The search covers 13 crystals that contain arsenic and seeks a maximum zone-centre phonon frequency without LO shift of 268.4 cm⁻¹, within 20.0 cm⁻¹. Each step is one MACE-MPA-0 calculation in MACE 0.3.16.

Each candidate's bulk modulus, as found in earlier calculations, is given in the table.

```json
[
  {"candidate": "Al3In2As3P2", "structure": "R3m", "bulk modulus (GPa)": 72.5},
  {"candidate": "Al4AsP3", "structure": "I-42m", "bulk modulus (GPa)": 94.6},
  {"candidate": "Ti2Ru2AsP", "structure": "P-6", "bulk modulus (GPa)": 204.7},
  {"candidate": "NbAsO4", "structure": "Cmmm", "bulk modulus (GPa)": 137.2},
  {"candidate": "In4SbAs2P", "structure": "Pm", "bulk modulus (GPa)": 50.0},
  {"candidate": "Ga5As4P", "structure": "Cm", "bulk modulus (GPa)": 69.0},
  {"candidate": "Al2Ga3AsP4", "structure": "Cm", "bulk modulus (GPa)": 85.3},
  {"candidate": "Cd2As2O7", "structure": "Fd-3m", "bulk modulus (GPa)": 178.8},
  {"candidate": "Al6AsP2N3", "structure": "P3m1", "bulk modulus (GPa)": 113.2},
  {"candidate": "Ga3In2As5", "structure": "Imm2", "bulk modulus (GPa)": 55.9},
  {"candidate": "PtAs2", "structure": "Pa-3", "bulk modulus (GPa)": 141.4},
  {"candidate": "GaIn5As6", "structure": "Cm", "bulk modulus (GPa)": 53.0},
  {"candidate": "Al3GaSbAs3", "structure": "Pmm2", "bulk modulus (GPa)": 66.7}
]
```

The choice uses a trend from earlier results for crystals that contain arsenic: where the bulk modulus is higher, the maximum zone-centre phonon frequency without LO shift is mostly higher.

For Al3GaSbAs3, the first candidate, the maximum zone-centre phonon frequency without LO shift is 330.3 cm⁻¹. To lower the result, the next crystal has a lower bulk modulus: In4SbAs2P, 50.0 GPa, giving 281.1 cm⁻¹. The search is over: this is the crystal sought. Total: two runs.